Locating a crystal with a given elastic constant C12 among crystals with the rock-salt structure

The task is to find, among 8 crystals with the rock-salt structure, one with an elastic constant C12 of 36 GPa within 3 GPa. Candidates are calculated one after another using PW91 in SIESTA. Earlier calculations have already provided the volume per atom for all the candidates, which are listed here.

```
candidate  volume per atom (Å³)
LaN                      18.880
LaS                      25.770
CsF                      27.751
TiN                       9.645
CdSe                     23.617
MgO                       9.788
RbF                      23.329
KF                       19.722
```

In earlier results for crystals with the rock-salt structure, crystals with a larger volume per atom have usually had a lower elastic constant C12. The search makes use of this trend. Our first candidate, CsF, gives 15 GPa. Since the value is too low, we try CdSe, whose volume per atom is smaller at 23.617 Å³. The result is 36 GPa. The search ends with CdSe, whose value of 36 GPa is within the tolerance.